We want the volume per atom of In2O3 (Pbcn) to come to 11.35 Å³, give or take 0.05 Å³, and we look for the share of In replaced by Sc that does this. Each run is an SCAN calculation in VASP. Keep in mind that runs are possible only at 0, 25, 50, 75 and 100 %.

We start at 25 % and obtain 12.09 Å³.

That is too high, and from a single run we cannot tell which way to go. A second run at 0 % gives 12.33 Å³.

That step took us the wrong way. At 50 %, on the opposite side, the result is 11.83 Å³.

A linear estimate from the last two runs puts the target near 98 %. We run at 100 %, the closest available setting, and get 11.33 Å³.

That is within the tolerance, and the search ends here.

For reference, all of these runs are collected here in the order they were carried out.

| share replaced (%) | volume per atom (Å³) |
|---|---|
| 25 | 12.09 |
| 0 | 12.33 |
| 50 | 11.83 |
| 100 | 11.33 |